### The pressure required for a chosen lattice parameter c in Al2Ru (I4/mmm)

Our task is to locate the pressure that brings the lattice parameter c of Al2Ru (I4/mmm) to 8.3438 Å, within 0.0100 Å, by means of PBEsol calculations in SIESTA. Only the settings 0, 4, 8 and 12 GPa may be used for runs. Intermediate values are not accessible.

A first calculation at 0 GPa gives a value of 8.4263 Å. We know from physics that pressure usually shortens the lattice parameters. With the present value too high, the appropriate next setting is 4 GPa, and the calculation there gives 8.3670 Å. We have moved the right way but have not yet gone far enough. A run at 12 GPa gives 8.2630 Å. Since the target is bracketed by the runs at 4 GPa and 12 GPa, the next run is at 8 GPa, between the two. It gives 8.3122 Å. We conclude that the target of 8.3438 Å cannot be met with the available settings. It falls between the results for 4 GPa and 8 GPa, neighbours in the list, and both miss the tolerance. The closest result, 8.3670 Å, belongs to 4 GPa. A linear fit between the two points reaches the target at about 5.7 GPa.